The band gap as a criterion for choosing among crystals that contain oxygen

This section searches 10 crystals that contain oxygen for a band gap of 5.29 eV, with a tolerance of 0.20 eV. The calculations use r2SCAN+D3(BJ) in VASP and proceed candidate by candidate. Before these calculations, the structures were relaxed with PBE. We know the mean atomic mass of all candidates beforehand. It is given in the table.

```
candidate   structure  mean atomic mass (u)
MgSnO3           C2/m                    38
MgSiO3           C2/m                    20
Ca2I2O           Cmmm                    70
BaLaSn2O6         R32                    61
Ba2I2O           Cmmm                   109
K2CO3            C2/c                    23
Zn2CuO3        P6_3mc                    40
MgGeO3           C2/m                    29
RbTlBi2O4          C2                    96
MgZn3Cd2O6         Cm                    45
```

Among crystals that contain oxygen, a higher mean atomic mass has in earlier results mostly gone together with a smaller band gap. The search draws on this tendency.

For RbTlBi2O4, the first candidate, the calculation yields 2.42 eV.

Too low a result points to a crystal with a lower mean atomic mass. The choice is MgZn3Cd2O6, with 45 u. It yields 0.97 eV.

For MgZn3Cd2O6, the value moved the wrong way. So the mean atomic mass does not decide the matter alone. The search proceeds. Since the value is too low, the next candidate should have a lower mean atomic mass. For MgSiO3 (20 u), the result is 5.20 eV.

The result falls within the tolerance around the target. This crystal is therefore the one looked for, found after three runs.